### Finding a crystal with a given ionisation energy among sheets that contain iodine

This search asks which of 8 sheets that contain iodine reaches an ionisation energy of 5.67 eV, within 0.05 eV. We use r2SCAN+D3(BJ) in the unnamed code and calculate one candidate at a time.

The table below lists the band gap for each candidate, taken from earlier calculations.

| candidate | form | band gap (eV) |
|---|---|---|
| HfTe2I2 | single layer | 1.40 |
| ZnI2 | 2 layers | 3.12 |
| BiSbS2I2 | 2 layers | 1.96 |
| MgI2 | 2 layers | 4.26 |
| LaYI2O2 | 2 layers | 4.10 |
| NbI2O | 2 layers | 1.14 |
| ThTe2I2 | 2 layers | 1.40 |
| Ga2SnI6 | 4 layers | 2.26 |

A useful guide here comes from earlier results for sheets that contain iodine. In these, a larger band gap is mostly found together with a higher ionisation energy, and we chose candidates accordingly.

First we calculate BiSbS2I2, which gives 5.90 eV. We need to bring the value down, so the next crystal should have a smaller band gap. We pick ThTe2I2 (1.40 eV) and get 5.66 eV. This crystal is therefore the one we set out to find, with 5.67 eV as the target, and no further candidates needed checking.